Which of 10 crystals that contain selenium comes to a Debye temperature of 94.74 K, within 4.00 K, is found by calculating the candidates one after another with PBEsol in Quantum ESPRESSO. The mean atomic mass of every candidate is already known and is listed in the table below.

```
candidate,structure,mean atomic mass (u)
BaSe3,P-42_1m,94
Na8Se3S,Pm-3m,38
K3SeF,Pm-3m,43
CsAu3Se2,P-3m1,147
MgZn5Se6,P3m1,69
Sr3GeSe4,Pm-3m,81
FeSeS,P2_12_12,56
ZnCd3TeSe2S,Amm2,90
PbSe,rock salt,143
Cd3HgSeS3,P3m1,89
```

Previous results for crystals that contain selenium point to a pattern. Those with a higher mean atomic mass tend to have a lower Debye temperature, and this pattern steers the search. The calculation for Sr3GeSe4, the first candidate, gives 263.99 K. Too high, so we move to a higher mean atomic mass. The choice is PbSe, whose mean atomic mass is 143 u, and its result is 206.97 K. To bring the value down toward the target, we take CsAu3Se2, with a higher mean atomic mass of 147 u. Its result is 95.21 K. This is close enough to the target of 94.74 K, so this crystal is the one the search was looking for, found after three runs.